**Selecting among crystals of four elements by maximum instantaneous d-shell moment**

Which of 11 crystals of four elements has a maximum instantaneous d-shell moment of 2.32 μB, within 0.07 μB? The candidates were calculated one at a time with PBEsol+DMFT in w2dynamics to answer this. Each structure entered these calculations after a prior relaxation with r2SCAN. DMFT describes the paramagnet at 600 K.

Earlier calculations give the maximum lasting d-shell moment of every candidate, and these values are collected in the following table.

| candidate | structure | max. lasting moment of a d shell (μB) |
|---|---|---|
| V2Co4Si3Ge | Amm2 | 1.38 |
| Al7Co4NiPt2 | Pm | 0.38 |
| VMnGaNi | F-43m | 0.52 |
| NbAl5AgW2 | Fmm2 | 0.14 |
| Ta2WMoN4 | Pmm2 | 0.12 |
| ZnCuSn2O6 | R3 | 0.93 |
| Mn2AlCo4Ge | P4/mmm | 3.37 |
| Sc2Ga4FeGe2 | I4/mmm | 0.24 |
| NiPt3Si4Ge4 | P4/mmm | 0.03 |
| TiWSi2C4 | P3m1 | 0.09 |
| Al2InFe3Co6 | Immm | 2.59 |

The choice of candidates was guided by a trend seen earlier for crystals of four elements: where the maximum lasting d-shell moment is larger, the maximum instantaneous d-shell moment is mostly larger as well. For NbAl5AgW2, the first candidate, the calculated maximum instantaneous d-shell moment is 1.74 μB. Since the result lies below the target, the next candidate has a larger maximum lasting d-shell moment. It is ZnCuSn2O6, at 0.93 μB, and it gives 0.97 μB. With ZnCuSn2O6, the value moves away from the target rather than toward it, so the maximum lasting d-shell moment cannot be the whole story. The search therefore continues. Being too low, the result leads to Al2InFe3Co6, a candidate with a larger maximum lasting d-shell moment of 2.59 μB. Its calculation gives 2.79 μB. To bring the value down, the search moves to a smaller maximum lasting d-shell moment and takes V2Co4Si3Ge (1.38 μB), which gives 2.35 μB. That matches 2.32 μB within the tolerance, so this crystal is the one being looked for.